We look for the biaxial strain in the (010) plane that brings the mean nearest-neighbour distance of MgCd2Sn2S5 (Imm2) to 2.720 Å, within 0.002 Å, using PET-OMat-S calculations in UPET. Only the settings -0.8, 0, +0.8 and +1.6 % are available for runs.

The first run, at 0 %, gives 2.739 Å.
The result so far is too high. As stretching a crystal usually moves its atoms apart, the search moves to -0.8 %, which yields 2.719 Å.
That is within the tolerance. The search stops here, after two runs.